There are 13 crystals that contain germanium to choose from. We want one with a maximum zone-centre phonon frequency without LO shift of 357.57 cm⁻¹, give or take 20.00 cm⁻¹. Each candidate is calculated in turn with LDA in GPAW.

The volume per atom of every candidate is already known from earlier calculations. Here they are.

| candidate | structure | volume per atom (Å³) |
|---|---|---|
| GeO2 | P3_121 | 12.9 |
| TaSi3Ge4 | P-43m | 22.0 |
| GeSiC2 | P-4m2 | 10.9 |
| Ge4Se3S | P4/mmm | 20.3 |
| Si2Ge2SnC | P3m1 | 17.5 |
| LiTlGe | half-Heusler | 21.2 |
| TaGe | rock salt | 17.2 |
| PdGe | NiAs type | 16.1 |
| GeSeS | P3m1 | 20.1 |
| ScGe | rock salt | 19.6 |
| GePbTeSe | R3m | 26.4 |
| W3Si4Ge2 | C2/m | 13.6 |
| SiGe3 | C2/m | 21.6 |

A rule of thumb guides the next pick. In earlier results for crystals that contain germanium, those with a larger volume per atom mostly have a lower maximum zone-centre phonon frequency without LO shift.

The first candidate is GePbTeSe. Its maximum zone-centre phonon frequency without LO shift comes out at 155.96 cm⁻¹.

The result is below the target. We turn to a crystal with a smaller volume per atom: TaSi3Ge4, at 22.0 Å³. Its result is 363.43 cm⁻¹.

The result is within the tolerance of the target value. This crystal is the answer.